Target maximum zone-centre phonon frequency without LO shift for In3As2P (P3m1): a search over strain along [0001] under uniaxial stress

This workflow looks for the strain along [0001] under uniaxial stress that brings the maximum zone-centre phonon frequency without LO shift of In3As2P (P3m1) to 328 cm⁻¹, allowing a deviation of 1 cm⁻¹, and answers the question with GFN1-xTB calculations in tblite. Calculations are limited to a fixed set of settings, namely -2, -1, 0, +1 and +2 %.

The initial run is made at 0 % and returns 332 cm⁻¹. The value lies above the target. Since one run alone does not reveal the direction, a second run is made at -2 %, which gives 338 cm⁻¹. The linear estimate from the last two runs is about +1.3 %. Taking the nearest available setting, +1 %, the calculation gives 328 cm⁻¹. The result is within the tolerance, so the workflow accepts it and stops the search.